**Determination of the strain along [110] under uniaxial stress that gives MnCo2Pd (P4mm) the required Fermi velocity**

The strain along [110] under uniaxial stress is varied until the Fermi velocity of MnCo2Pd (P4mm) equals 2.927 ×10⁵ m/s to within 0.020 ×10⁵ m/s. Each run is a calculation with PBE in VASP. Runs can be carried out at 0, +1, +2 and +3 % only.

At 0 %, the starting point, the calculation returns 3.046 ×10⁵ m/s. At the extreme setting used first, the computed value is too high. The remaining settings lie on a single side, and +1 % is taken next. It gives 2.978 ×10⁵ m/s. On a linear estimate from the last two runs, the target lies near +1.8 %. The closest setting available is +2 %, and the result there is 2.893 ×10⁵ m/s. The workflow reports no setting within the tolerance. The target of 2.927 ×10⁵ m/s falls between the results for the adjacent settings +1 % and +2 %. The smaller deviation occurs at +2 %, which gives 2.893 ×10⁵ m/s, and a straight-line interpolation between the two results reaches the target at about +1.6 %.